**Finding the biaxial strain in the (001) plane that gives SiO2 (I-42d) a chosen volume per atom**

The question is which biaxial strain in the (001) plane brings the volume per atom of SiO2 (I-42d) to 15.453 Å³, within 0.020 Å³. Calculations with PW91 in GPAW answer it. The set of possible settings is limited to -0.5, 0, +0.5 and +1 %.

At 0 %, the first result is 15.591 Å³.

The value so far is too high. It is known that stretching a crystal usually gives it more volume. This points to -0.5 %. The run there gave 15.464 Å³. The search is done. The setting -0.5 % gives 15.464 Å³, which meets the target.